I want the volume per atom of AlBPN (P3m1) to come to 14.396 Å³, within 0.200 Å³, and I search for the share of P replaced by Sb that achieves this with MACE-MPA-0 calculations in MACE. Keep in mind that the calculations cover just 0, 33.3, 66.7 and 100 %. Values in between were not computed.

The first calculation is at 66.7 %. It gives 13.812 Å³. The result falls short of the target, and a single run gives no direction. I therefore try 33.3 %, which yields 12.745 Å³.

By a straight line through the two most recent points, the target lies at about 85 %. At 100 %, the closest setting I can use, I get 14.831 Å³. No setting reaches the target within the tolerance. The neighbouring settings 66.7 % and 100 % give results on either side of 14.396 Å³, but neither is close enough. The closest is 100 %, with 14.831 Å³. A straight line between the two results reaches 14.396 Å³ at about 86 %.